Here we have 12 crystals of space group Pnma, and we look for one with an entropy at 298 K of 22 J/(K·mol of atoms), within 1 J/(K·mol of atoms). The entropy at 298 K is calculated for one candidate at a time with PET-OMAD-S in UPET 0.3.1.

The table below lists the mean atomic mass of each candidate, which we already know.

```
candidate  mean atomic mass (u)
ZrMoSi                     71.8
Ba2Si                     100.9
TaPdSi                    105.2
Sr2Si                      67.8
HfNiSi                     88.4
TiCoSi                     45.0
HfFeSi                     87.5
ZrPdSi                     75.2
MoP                        63.5
HfPtSi                    133.9
HfRuSi                    102.5
TaPtSi                    134.7
```

Earlier results tell us something useful about crystals of space group Pnma: when the mean atomic mass is higher, the entropy at 298 K is mostly higher as well. This guides which candidate we pick. First we calculate HfNiSi and get an entropy at 298 K of 28 J/(K·mol of atoms). Too high. So we look for a lower mean atomic mass and choose MoP, at 63.5 u. Its result is 22 J/(K·mol of atoms). So this is the crystal we were looking for, and the search stops here after two runs.